For InP (zinc blende), the question is which biaxial strain in the (001) plane gives an in-plane stress of 1.294 GPa within 0.100 GPa. Each run is a vdW-DF-C09 calculation in SIESTA 5.4.2. Calculations are available only at -1.5, -0.75, +0.75 and +1.5 %.

Starting at -0.75 %, the run gives -0.668 GPa.

The last result is too low. As more stretching needs more tensile stress, the next candidate is +1.5 %, whose run gives 1.229 GPa.

This value is close enough to 1.294 GPa, so no further runs are needed. Total: two runs.